The transverse strain of GaCuSe2 (I-42d) depends on the strain along [001] under uniaxial stress, and the task is to find the setting at which it equals -0.21 % within 0.04 %. All calculations use PET-OMAD-S+D3(BJ) in UPET. Runs can be carried out only at -1, -0.5, +0.5 and +1 %, so the answer has to be found among these settings.

The initial run is made at +1 % and gives -0.39 %. A crystal that is stretched in one direction usually shrinks across it, as is known from physics. With the current value too low, this fixes the side on which the next setting lies, and -0.5 % was therefore run. Its result was 0.21 %. A straight line through the last two results reaches the target at about +0.55 %. The nearest available setting is +0.5 %, which gives -0.19 %. This is close enough to the target to end the search, which took three runs in total.